We have 13 crystals that contain sulfur and want one with a band gap of 3.19 eV, give or take 0.09 eV. Each candidate gets its own HSE06@PBE calculation in GPAW. The structures come from an earlier relaxation with PBE. The following table gives the known mean atomic mass of each candidate.

```
candidate           mean atomic mass (u)
BeS (wurtzite)                      20.5
AlInS3 (R-3)                        47.6
Cd4SeS3 (P-43m)                     78.1
Na2BiSbSeS3 (Imm2)                  69.0
Cs2LaLuS4 (C2/m)                    88.5
Mg4TeSeS2 (P3m1)                    46.0
Be3Cd3Se5S (P3m1)                   65.9
CsNa2S3 (Amm2)                      45.8
Mg3CdS4 (P3m1)                      39.2
Zn4Te2SeS (Pmm2)                    78.5
Rb3KSeS4 (R3m)                      55.9
Li2GeS3 (Cc)                        30.4
KNaH2S2 (Pm)                        21.4
```

The search draws on a trend in earlier results for crystals that contain sulfur. Those with a higher mean atomic mass mostly show a smaller band gap.

1. Zn4Te2SeS goes first, with a band gap of 1.72 eV.
2. Since the value lies below the target, we choose AlInS3 for its lower mean atomic mass, 47.6 u. Its result is 2.17 eV.
3. Too low. We turn to Li2GeS3, whose mean atomic mass is lower at 30.4 u, and obtain 3.42 eV.
4. A straight line through the last two results puts the target at a mean atomic mass of about 33.6 u. Of the remaining candidates, Mg3CdS4 comes nearest with 39.2 u, and it gives 3.18 eV.

With that, the search finds its crystal and ends.